# Searching crystals of space group I4_1/amd for a wanted band gap

Here we have 10 crystals of space group I4_1/amd, and we want the one whose band gap is 4.840 eV, give or take 0.200 eV. The band gap of each candidate gets calculated with PBEsol in the unnamed code, one after the other. Here is the mean nearest-neighbour distance for every candidate, taken from earlier calculations:

| candidate | mean nearest-neighbour distance (Å) |
|---|---|
| LiSbSe2 | 2.8053 |
| InPO4 | 1.6626 |
| ScPO4 | 1.6460 |
| MoB | 2.0817 |
| ReB | 2.0083 |
| LuPO4 | 1.6650 |
| Sn | 3.0111 |
| LiInSe2 | 2.6874 |
| TiO2 | 1.9280 |
| Pb | 3.1971 |

So for crystals of space group I4_1/amd, earlier results say the mean nearest-neighbour distance and the band gap mostly move in opposite directions. A larger mean nearest-neighbour distance tends to mean a smaller band gap, and we pick on that basis. First up is TiO2, at 2.108 eV. Below the target. Next is ScPO4, whose mean nearest-neighbour distance is smaller at 1.6460 Å, giving 4.708 eV. That matches 4.840 eV, so the search ends here after two runs.